Among 9 crystals that contain potassium, I looked for one with a formation energy of −1.177 eV/atom to within 0.100 eV/atom. The calculations were done with PET-MAD-S 1.6+D3(BJ) in UPET, one candidate at a time. Earlier calculations give the mean nearest-neighbour distance for every candidate, as follows:

| candidate | mean nearest-neighbour distance (Å) |
|---|---|
| K5AuSbP (P6_3mc) | 3.0108 |
| KF (rock salt) | 2.6438 |
| K5NaS3 (P-62m) | 2.9413 |
| KLaBr2Cl2 (R3m) | 2.9707 |
| RbK5F6 (C2/m) | 2.6270 |
| K5AuBiP (P6_3mc) | 3.0322 |
| KAgTe (P4/nmm) | 3.1016 |
| KNaSe (P4/nmm) | 3.0556 |
| KYS2 (R-3m) | 2.8577 |

Among crystals that contain potassium, a larger mean nearest-neighbour distance has mostly gone with a higher formation energy in earlier results. That helped decide which candidate to try.

First came K5AuSbP. Its formation energy came out at −0.564 eV/atom. The value is too high, so the next choice was K5NaS3, whose mean nearest-neighbour distance is smaller at 2.9413 Å. It came out at −1.182 eV/atom. Since that is close enough to −1.177 eV/atom, this crystal is the one the search was meant to find, and the search ends after two runs.